Problem: at which share of Y replaced by Lu does the lattice parameter a of Y2O3 (P-3m1) reach 3.6359 Å, to within 0.0040 Å? This is answered by calculations with PBEsol in the unnamed code. The runs are restricted to 0, 25, 50, 75 and 100 %, and no other settings are available.

At 75 % the result is 3.5756 Å. Too low, but the direction cannot be judged from one point. A second run at 100 % gives 3.5546 Å. A straight line through the last two runs reaches the target at about 3 %. The nearest available setting is 0 %, which gives 3.6367 Å. That lies within the tolerance, and the search is complete after three runs.